Tuning the change in volume per atom of NiSb (NiAs type) by pressure

Calculations with PBEsol, run in Quantum ESPRESSO 7.5, were set up to find the pressure at which the change in volume per atom of NiSb (NiAs type) reached -11.18 %, give or take 0.40 %. Only a fixed set of settings was available for the simulations: 5, 10, 15 and 20 GPa.

A first calculation at 10 GPa yielded -6.41 %. Too high, and with only one point the direction was unknown. A second run at 15 GPa gave -8.89 %. A straight line through the last two runs reached the target at about 19.6 GPa. The nearest available setting was 20 GPa, which gave -10.96 %. At 20 GPa, with -10.96 %, the target of -11.18 % was met. The search took three runs.